The aim was to find which of 12 crystals that contain silicon has a formation energy of -3.4766 eV/atom, within 0.1000 eV/atom. Candidates were calculated one after another using LDA in the unnamed code.

The mean atomic mass of each candidate is already known and is listed below.

| candidate | structure | mean atomic mass (u) |
|---|---|---|
| Ni4Si3Ge | Pm | 49 |
| NiIrSi | half-Heusler | 93 |
| CoPd2RuSi8 | P2/m | 50 |
| HfSiC2 | P6_3mc | 58 |
| WSiGe | Cmmm | 95 |
| Co3RuSi8 | Cmmm | 42 |
| Zr5Si2C3 | R-3m | 55 |
| ZrSiO4 | I4_1/amd | 31 |
| Si2Ge2SnPb3 | Fmm2 | 118 |
| Co3Ni4Si4 | P3m1 | 48 |
| WMoSi4 | Cmmm | 65 |
| ZrSiGe2O8 | Immm | 33 |

The search is guided by a trend seen in earlier results for crystals that contain silicon. In these, a higher mean atomic mass is mostly accompanied by a higher formation energy. The first candidate was Si2Ge2SnPb3, with a formation energy of 0.2783 eV/atom. The value was too high. The next candidate, ZrSiO4, has a lower mean atomic mass of 31 u, and it gave -3.5296 eV/atom. It is therefore the crystal that was looked for. The search required two runs.